Tuning the lattice parameter a of TaS2 (single layer) by share of S replaced by Se

To find the share of S replaced by Se giving TaS2 (single layer) a lattice parameter a of 3.4294 Å (tolerance 0.0090 Å), a series of PBE calculations was run in Quantum ESPRESSO. Runs are limited to 0, 16.7, 50, 83.3 and 100 %.

A first calculation at 0 % yields 3.3407 Å. Run 1 was made at an extreme setting. Its result falls short of the target, which leaves the settings on one side as the only candidates. 16.7 % follows and yields 3.3603 Å. A straight line through the last two runs reaches the target at about 76 %. The nearest available setting is 83.3 %, which gives 3.4467 Å. The runs at 16.7 % and 83.3 % enclose the target. The intermediate setting 50 % gives 3.3997 Å. Settings 50 % and 83.3 % are adjacent among those available, and the target of 3.4294 Å lies between their results. Neither result is within the tolerance. The closest is that of 83.3 %, at 3.4467 Å. Linear interpolation between the two results reaches 3.4294 Å at about 71 %.

The table below gives the complete sequence of runs.

| share replaced (%) | a (Å) |
|---|---|
| 0 | 3.3407 |
| 16.7 | 3.3603 |
| 83.3 | 3.4467 |
| 50 | 3.3997 |